# Screening crystals of space group P3m1 for a chosen band gap

The problem is to find which of 14 crystals of space group P3m1 has a band gap of 2.16 eV, within 0.09 eV. The band gap is calculated with rSCAN in Quantum ESPRESSO, for one candidate at a time. It should be mentioned that the crystal structures had been relaxed with PBE before these values were calculated.

The table below gives the mean atomic mass of every candidate, which is known beforehand.

| candidate | mean atomic mass (u) |
|---|---|
| Zn2CdO3 | 48.5 |
| LiAuCl2 | 68.7 |
| SiC | 20.0 |
| MgZn3O4 | 35.6 |
| MgZnO2 | 30.4 |
| RuMo | 98.5 |
| TaC | 96.5 |
| ZnCdO2 | 52.4 |
| Ni2Pt2MoSi4 | 79.5 |
| TaCr4CN4 | 45.7 |
| LiCuCl2 | 35.3 |
| TaNbN2 | 75.5 |
| BaAlSiH | 48.4 |
| Ni2Pt2IrSi4 | 90.2 |

Among crystals of space group P3m1, a higher mean atomic mass has mostly gone together with a smaller band gap in earlier results. We use this tendency to choose among the candidates. We begin with RuMo, for which the calculation gives 0.00 eV. The value lies below the target, which points to a crystal with a lower mean atomic mass. For MgZn3O4, with 35.6 u, the result is 1.62 eV. As the result is too low, we proceed to MgZnO2, whose mean atomic mass of 30.4 u is lower. The calculation gives 2.23 eV. The result matches the target of 2.16 eV within the tolerance, so this is the crystal we were looking for.